### Screening crystals of space group P-3m1 for a chosen transverse speed of sound

Among 11 crystals of space group P-3m1, one with a transverse speed of sound of 3.19 km/s is sought. The tolerance is 0.06 km/s. Candidates are calculated one after another with SevenNet-l3i5 in SevenNet 0.13.0.

Previous calculations provide the mean nearest-neighbour distance of all candidates. The table below lists them.

```
candidate	mean nearest-neighbour distance (Å)
NaLiTi4O6	2.12
SrCa2F6	2.39
Cu5AuSn6	2.64
AlGa3Cu4O8	1.90
SnPb2TeSe2	3.11
YIn2BiO6	2.19
Gd8SeS3O8	2.43
TaW2N3	2.15
MnCdS2	2.66
Hf2CrN3	2.17
ZrWMo2N4	2.22
```

For crystals of space group P-3m1, earlier results link mean nearest-neighbour distance and transverse speed of sound. A higher value of one mostly comes with a lower value of the other. The choice of candidates follows this.

The first run is for Hf2CrN3. It gives 3.05 km/s. This result is too low. A crystal with a smaller mean nearest-neighbour distance is therefore next. This is NaLiTi4O6, with a mean nearest-neighbour distance of 2.12 Å. It gives 3.08 km/s. Too low a value calls for a smaller mean nearest-neighbour distance. The next candidate is AlGa3Cu4O8, at 1.90 Å. The result is 3.18 km/s. This is within the tolerance. This crystal is the one sought.